Matching a wanted electronic permittivity with one of the crystals of space group I-42d that contain sulfur

Here the search runs over crystals, not settings: 12 crystals of space group I-42d that contain sulfur, each calculated in turn with PBEsol in the unnamed plane-wave code, until one has an electronic permittivity of 6.9 within 0.2. We start from the minimum direct gap values of the candidates, which come from earlier calculations:

```
candidate,minimum direct gap (eV)
LiGaS2,2.99
NaInS2,1.95
LiBS2,2.21
LiInS2,2.17
AlCuS2,1.73
NaGaS2,2.60
GeS2,2.56
CuBS2,1.62
LiAlS2,3.37
ScCuS2,1.32
NaAlS2,3.51
LiYS2,3.02
```

Earlier results show a rule for crystals of space group I-42d that contain sulfur: if the minimum direct gap is larger, the electronic permittivity is mostly lower. The choice follows this rule.

1. Candidate one is NaInS2, and its electronic permittivity is 4.6.
2. That is too low, so the next crystal should have a smaller minimum direct gap: ScCuS2, with 1.32 eV. It gives 8.7.
3. The last two results give a linear estimate of about 1.60 eV for the minimum direct gap. Of the remaining crystals, CuBS2, at 1.62 eV, is nearest, and it gives 8.7.
4. That is too high, so the next crystal should have a larger minimum direct gap: AlCuS2, with 1.73 eV. It gives 6.9.

This crystal meets the target within the tolerance, and the search ends after four runs.